## Finding the biaxial strain in the (0001) plane at which VMoSe2S2 (P-6m2) reaches a target mean nearest-neighbour distance

At which biaxial strain in the (0001) plane does the mean nearest-neighbour distance of VMoSe2S2 (P-6m2) reach 2.4420 Å, within 0.0010 Å? We answer this with PBE+D3(BJ) calculations in VASP 6.6.1. We can only run the calculation at -1.5, -0.75, 0, +0.75 and +1.5 %. No other settings are available.

The first setting is 0 %. It gives 2.4368 Å.

The last run gives a value that is too low. The next setting follows from the fact that stretching a crystal usually moves its atoms apart. It is +1.5 %, and it gives 2.4482 Å.

Fit a straight line to the last two points. It predicts the target at about +0.68 %. So we try +0.75 %, which gives 2.4424 Å.

It is within the tolerance. So three runs were enough to reach the target.